Which of the point defects in crystals that contain germanium has the wanted maximum gap near the Fermi level?

This section looks for a crystal among 11 point defects in crystals that contain germanium whose maximum gap near the Fermi level is 0.31 eV, give or take 0.03 eV. Candidates are calculated one by one with GFN1-xTB in tblite 0.8.0.

Each candidate's change in volume per atom has been calculated before, and the values are gathered here.

\begin{tabular}{lrrr}
\hline
candidate & crystal structure & defect & change in volume (\%) \\
\hline
Si2GeC3 & P3m1 & P-doped, cell of 24 atoms & -0.41 \\
Si3Ge6Sn & Cm & P-doped, cell of 30 atoms & -0.78 \\
Si3Ge2 & R-3m & Sb-doped, cell of 30 atoms & 0.71 \\
Si2GeN4 & Cc & Ga-doped, cell of 28 atoms & 1.00 \\
Si3Ge5 & P-43m & As-doped, cell of 32 atoms & -0.14 \\
Si2Ge & Cm & 12.5\% P & -2.48 \\
Si7Ge3 & Cm & Bi-doped, cell of 30 atoms & 1.37 \\
GeC & zinc blende & 12.5\% P & 9.99 \\
SiGe3C4 & Cm & 25\% Sb & 2.26 \\
SiGe4 & R-3m & As-doped, cell of 30 atoms & -0.07 \\
Si5Ge7 & Cm & 6.67\% P & -0.76 \\
\hline
\end{tabular}

The choice is guided by earlier results for point defects in crystals that contain germanium: those whose change in volume per atom is larger mostly have a maximum gap near the Fermi level that is larger.

We begin with As-doped SiGe4, whose maximum gap near the Fermi level comes out as 0.24 eV. The value falls short, so we move to Sb-doped Si3Ge2, with a larger change in volume per atom of 0.71 %, and obtain 0.32 eV. That makes it the crystal the search was after, and it ends after two runs.